This search asks which biaxial strain in the (001) plane gives MgZnO2 (P4/mmm) a minimum direct gap of 2.789 eV, to within 0.030 eV. Each step is a PW91 calculation in FLEUR. Before these calculations, PBEsol relaxes the crystal structures. Only the settings -3, -1.5, 0, +1.5 and +3 % are available for calculation.

The first run, at 0 %, gives 2.941 eV.

Too high. To find the direction, we add a run at +3 % and obtain 2.631 eV.

A straight line through the last two runs reaches the target at about +1.5 %. The nearest available setting is +1.5 %, and it gives 2.783 eV.

This result lies close enough to the target of 2.789 eV, and the search ends after three runs.